The task is to find the biaxial strain in the (001) plane at which AlGa3As2N2 (Cmm2) has a density of 5.265 g/cm³, to within 0.010 g/cm³. Calculations with PBE+D3, run in CP2K, are used for this. Calculations are available only at the following settings: -2, -1, 0, +1 and +2 %.

The search starts at +1 %. The result there is 5.120 g/cm³. The current value is too low, and stretching a crystal usually lowers its density. Accordingly, 0 % is chosen next. It gives 5.165 g/cm³. A straight line through the last two points puts the target near -2.2 %. We run at -2 %, the nearest available setting, and obtain 5.269 g/cm³. The target is reached within the tolerance after three runs, and the search ends here.